## Tuning the volume per atom of Al2Au (I4/mcm) by biaxial strain in the (110) plane

Goal: find the biaxial strain in the (110) plane that brings the volume per atom of Al2Au (I4/mcm) to 17.41 Å³, give or take 0.01 Å³. Method: PBEsol, code: VASP 6.6.1. Calculations can be done at 0, +0.75, +1.5 and +2.25 %, and at no other setting.

Starting point: 0 %, which gives 17.18 Å³. The current result is too low. It helps to recall that stretching a crystal usually gives it more volume. Following that, we moved to +0.75 %, with a result of 17.27 Å³.

Drawing a straight line through the last two points puts the target near +1.92 %. So we go to +2.25 %, which gives 17.41 Å³. That meets the target of 17.41 Å³ within the tolerance, so no further runs are needed.